We now use VASP and PBEsol to find out at what biaxial strain in the (11-20) plane the volume per atom of TiB2 (P6/mmm) comes to 8.09 Å³, allowing a tolerance of 0.02 Å³. We are limited to a fixed set of settings here, namely -3, -2, -1 and 0 %, so no other values can be chosen.

We begin at 0 %, which gives 8.38 Å³. With the value currently too high, we can use the fact that stretching a crystal usually gives it more volume. This points us to -2 %, which gives 8.09 Å³. That is close enough to the target of 8.09 Å³, and we can stop.